## Finding a target minimum optical phonon frequency among crystals of space group R3m

Target minimum optical phonon frequency: 64.60 cm⁻¹, within 4.00 cm⁻¹. Candidates: 12 crystals of space group R3m. Calculated one by one, PET-OMat-S, UPET. The table lists the bulk modulus for each candidate. These values come from earlier calculations.

| candidate | bulk modulus (GPa) |
|---|---|
| Al2Cu2Ag | 107.1 |
| MnCo2Pd2 | 144.6 |
| Co7W3Mo3 | 235.8 |
| Cd4HgTe4Se | 35.4 |
| NiAgAsI | 55.8 |
| Ga4InSb3As2 | 47.2 |
| KVSe2 | 42.3 |
| Al4CoAs4Se | 60.8 |
| Mg3Cd2TeS4 | 48.2 |
| Cd5Te2S3 | 43.7 |
| Si4GeC5 | 199.3 |
| TiNbSiC | 164.7 |

We pick using a trend seen before in crystals of space group R3m. Those with a higher bulk modulus mostly have a higher minimum optical phonon frequency. The trend is not assumed beyond crystals of space group R3m.

Began with Cd5Te2S3, which gives 21.61 cm⁻¹. Too low a result points to a higher bulk modulus, and Al2Cu2Ag, at 107.1 GPa, is calculated next, yielding 64.30 cm⁻¹. The crystal we looked for is found. The search ends.